### Search among crystals of space group P3m1 that contain phosphorus for a wanted longitudinal speed of sound

We searched 10 crystals of space group P3m1 that contain phosphorus for one with a longitudinal speed of sound of 6.4 km/s, within 0.1 km/s, calculating the longitudinal speed of sound of each candidate in turn with SevenNet-l3i5 in SevenNet.

The known mean atomic mass of each candidate is given below.

| candidate | mean atomic mass (u) |
|---|---|
| AlGa3In2P6 | 54.3 |
| AlGa4InP6 | 50.5 |
| Ga3AsPN | 54.8 |
| AlB2SbP2 | 38.7 |
| Ga2InAs2P | 72.5 |
| GaInP2 | 61.6 |
| In3AsPN | 77.4 |
| Al3AsPN | 33.5 |
| GaBP2 | 35.6 |
| Al6As5P | 47.3 |

We used a trend seen in earlier results for crystals of space group P3m1 that contain phosphorus: a higher mean atomic mass mostly went with a lower longitudinal speed of sound.

1. First, In3AsPN was calculated, giving a longitudinal speed of sound of 4.2 km/s.
2. Since the value was too low, the next candidate had a lower mean atomic mass. This was GaBP2, with a mean atomic mass of 35.6 u, and it gave 6.4 km/s.

This crystal met the requirement, and no further candidates were checked.